Here the task is to pick, out of 10 films that contain scandium, one whose ionisation energy is 3.93 eV, within 0.06 eV. Each candidate is run separately with PBEsol in VASP.

The table below lists the band gap of each candidate, as known from earlier calculations.

```
candidate            crystal structure                    film  band gap (eV)
Sc4InN5(010)                      Immm                   9.0 Å           0.66
Sc3InN4(11-20)                    R-3m                   6.4 Å           0.94
Sc2Al3Ga5N10(11-20)                  –  8 Å, Sc at the surface           2.10
Cs2ScCoBr6(10-10)                P-3m1                  19.7 Å           0.87
ScAlIn2As4(11-20)                 P3m1                   6.3 Å           0.92
ScAl3N4(010)                        Cm                   8.0 Å           2.48
CsScF4(100)                      I-4m2                  16.2 Å           5.54
Sc2GaN3(001)                    I4/mmm                  19.7 Å           0.19
YScInN3(110)                      I4mm                   9.4 Å           0.85
LiScS2(11-20)                    P-6m2                   8.7 Å           1.54
```

Earlier results for films that contain scandium show that those with a larger band gap mostly have a higher ionisation energy, which helps guide the choice. First up is Sc2Al3Ga5N10(11-20), which gives 4.47 eV. Too high. Moving to a smaller band gap, the next candidate is LiScS2(11-20) at 1.54 eV, giving 5.12 eV. That moved away from the target for LiScS2(11-20), so the rule based on band gap clearly has limits. With the last result too high, Sc2GaN3(001) follows (band gap 0.19 eV, which is smaller), and it gives 3.51 eV. Based on a straight line through the previous two results, a band gap of about 0.54 eV should do it. That makes Sc4InN5(010) (0.66 eV) the best choice left, and it gives 3.94 eV. Close enough: this is the crystal that was wanted.